The question is at which share of N replaced by C the lattice parameter a of TiNbN2 (P4/mmm) reaches 3.086 Å, within 0.002 Å. I answered it with MACE-MPA-0 calculations in MACE 0.3.16. Keep in mind that I can only compute at 0, 25, 50, 75 and 100 %.

I started at 50 % and got 3.091 Å. This is above the target, but one run isn't enough to know where to go, so the second run was at 100 %, giving 3.131 Å.

That step went the wrong way, so I tried 25 %, on the other side. It gives 3.082 Å. The target of 3.086 Å lies between the results for 25 % and 50 %, which are neighbouring settings, but neither result is within the tolerance. The closer one is 25 %, with 3.082 Å. A straight line between the two results reaches the target at about 36 %.